# Exercise: screening films with (11-20) faces by electron affinity

The task is to find, among 9 films with (11-20) faces, one whose electron affinity is 4.00 eV to within 0.04 eV. Each candidate is calculated in turn with HSE06 in VASP 6.6.1. The crystal structures used here had been relaxed beforehand with r2SCAN.

We start from known values. The band gap of each candidate has been calculated before, and the table shows the results.

```
candidate         crystal structure    film  band gap (eV)
Li5NCl2(11-20)                 R-3m   5.4 Å           2.41
AlIn2P2N(11-20)                P3m1   5.8 Å           1.50
ZnSiO3(11-20)                   R3m   9.4 Å           4.59
GaIn4As5(11-20)                 R3m   4.2 Å           2.22
Al3SbAs2(11-20)                P3m1  10.3 Å           1.24
InCdSbS(11-20)                  R3m  11.0 Å           1.48
Al5SbAs3P(11-20)                R3m   6.1 Å           0.77
GaAlAs2(11-20)                  R3m   8.0 Å           1.74
AlGeP(11-20)                   P3m1   3.9 Å           1.63
```

Since earlier results for films with (11-20) faces show the electron affinity mostly falling as the band gap rises, we choose candidates with this in mind.

We start with Al5SbAs3P(11-20). The calculation gives 4.81 eV. We are above the target, so we move to AlGeP(11-20), with a larger band gap of 1.63 eV. Its result is 3.98 eV. This crystal meets the requirement, and we stop here after two runs.